At which thickness of a film with (001) faces does the density of states near the Fermi level of Ti (fcc) come to 1.910 states/eV per atom, within 0.006 states/eV per atom? This was determined from PBE calculations in FLEUR. Each structure had been relaxed with PBEsol before the present calculations. Only the settings 6.1, 10.1, 14.2 and 18.3 Å are accessible in the present set of runs.

A first calculation at 6.1 Å results in 2.242 states/eV per atom. 10.1 Å was tried next, because the first run, made at the end of the range of settings, gave a value that was too high and left candidates on one side only. It gave 1.921 states/eV per atom. That step was correct in direction but too short. At 14.2 Å, further on, the result is 1.907 states/eV per atom. The result agrees with the target of 1.910 states/eV per atom within the tolerance, so the search stopped here.